# A target effective hole mass among crystals of four elements

The question here is which of 11 crystals of four elements has an effective hole mass of 1.499 mₑ, within 0.090 mₑ. The effective hole mass is calculated for one candidate at a time with PBE in GPAW. Values of the minimum direct gap, known from earlier calculations, are collected below for all candidates.

```
candidate    structure  minimum direct gap (eV)
ZnHg2Pb3Te6       P3m1                     0.33
Rb2K2Se3S3          Cm                     0.96
Al3SbAsP          Imm2                     1.14
ZnPbSeS           Pmm2                     1.40
CsYTi2O6        P4/mmm                     1.76
LaAlPbO4          I4mm                     2.36
ZrHfTi2O8         Cmm2                     2.41
SrTiAl2O6         Imm2                     2.12
MgHfAl2O6          R32                     3.70
Rb2SrSnBr6      P2_1/c                     1.73
BaSrMg4Sb4       P-3m1                     1.40
```

As earlier results for crystals of four elements show, those with a larger minimum direct gap tend to have a larger effective hole mass, which serves as a guide in choosing candidates.

First, ZrHfTi2O8 is calculated, giving an effective hole mass of 2.567 mₑ. Since the value is too high, a crystal with a smaller minimum direct gap is chosen next. This is ZnPbSeS, with 1.40 eV, and it gives 0.589 mₑ. From a straight line through the last two points, a minimum direct gap of about 1.86 eV should meet the target. The nearest candidate left is CsYTi2O6, at 1.76 eV, giving 1.544 mₑ. Since the result is close enough to the target of 1.499 mₑ, this is the crystal sought, found after three runs.